## Tuning of Nb (bcc) toward a target mean nearest-neighbour distance by means of the pressure

The aim is to identify the pressure for which the mean nearest-neighbour distance of Nb (bcc) equals 2.8190 Å to within 0.0030 Å. This is addressed by calculations with VASP at the PBE level. Runs are possible at 0, 3, 6 and 12 GPa only, and no other settings were considered.

Starting at 0 GPa, the calculation yields 2.8783 Å. Because pressure usually brings the atoms closer together, and the current value is too high, the search was moved to 6 GPa. There, 2.8476 Å was obtained. Assuming a linear dependence between the last two points, the target would be reached at about 11.6 GPa. At 12 GPa, the nearest setting available, 2.8207 Å is obtained. The target value, 2.8190 Å, is thus reached within the tolerance, and the search was stopped.